Thickness of a film with (0001) faces required for a target density of states near the Fermi level in NbSi2 (P6_422)

The question addressed is at which thickness of a film with (0001) faces the density of states near the Fermi level of NbSi2 (P6_422) comes to 0.69 states/eV per atom, within 0.01 states/eV per atom. It is answered with RPBE calculations in VASP. All structures had previously been relaxed using PBE. Calculations can be carried out at 6.6, 8.8, 11 and 13.2 Å and at no other settings.

At 6.6 Å, a value of 0.95 states/eV per atom is obtained in the first run. The first run was made at one end of the available settings, and its value was too high. Only settings on one side remain, so 11 Å was run next. It gave 0.79 states/eV per atom. Since the target was approached but not reached, the next run is made further on, at 13.2 Å, giving 0.69 states/eV per atom. The result is close enough to 0.69 states/eV per atom, so the search is ended. In total, three runs were made.

All runs described above are listed below in the order in which they were made.

```
thickness (Å)  DOS within 0.2 eV of the Fermi level (states/eV per atom)
6.6                                                                 0.95
11                                                                  0.79
13.2                                                                0.69
```